Which of the crystals that contain sulfur reaches the wanted volume per atom

Among 13 crystals that contain sulfur, the one with a volume per atom of 28.046 Å³, within 0.600 Å³, was sought by calculating one candidate after another with PBEsol in Quantum ESPRESSO 7.5. The mean atomic mass, already known for each candidate, is listed in the following table.

<table>
<tr><th>candidate</th><th>structure</th><th>mean atomic mass (u)</th></tr>
<tr><td>MgAl2S4</td><td>spinel</td><td>29.5</td></tr>
<tr><td>MgPbS2</td><td>Pmmn</td><td>73.9</td></tr>
<tr><td>CdFeTeS</td><td>Pmmm</td><td>82.0</td></tr>
<tr><td>Cd5Te2SeS2</td><td>R3m</td><td>96.0</td></tr>
<tr><td>Zn3Cd5Se7S</td><td>R3m</td><td>83.9</td></tr>
<tr><td>Zn3PbS4</td><td>Pm-3m</td><td>66.4</td></tr>
<tr><td>NbS</td><td>NiAs type</td><td>62.5</td></tr>
<tr><td>Zn3TeS2</td><td>P3m1</td><td>64.6</td></tr>
<tr><td>Cd4Hg2Te4SeS</td><td>C2</td><td>122.7</td></tr>
<tr><td>Zn4SeS3</td><td>Pm</td><td>54.6</td></tr>
<tr><td>Cd2HgSeS2</td><td>I-4m2</td><td>94.8</td></tr>
<tr><td>InAgSeS</td><td>R3m</td><td>83.4</td></tr>
<tr><td>CuS</td><td>rock salt</td><td>47.8</td></tr>
</table>

Among crystals that contain sulfur, a higher mean atomic mass has mostly gone along with a larger volume per atom in earlier results, which served as a guide in this search.

The first calculation, for Zn3Cd5Se7S, gives a volume per atom of 25.505 Å³. The value is too low, which points to a crystal with a higher mean atomic mass, and Cd2HgSeS2, whose mean atomic mass is 94.8 u, yields 26.139 Å³. Being too low, the result leads to Cd5Te2SeS2, a candidate with a higher mean atomic mass of 96.0 u. Its calculation gives 29.124 Å³. Taken together, the results so far and the rule guiding the search place the sought crystal at a mean atomic mass between 94.8 u and 96.0 u. None of the untried candidates falls in that interval, so the search ends here without a match. The nearest result was that of Cd5Te2SeS2, at 29.124 Å³.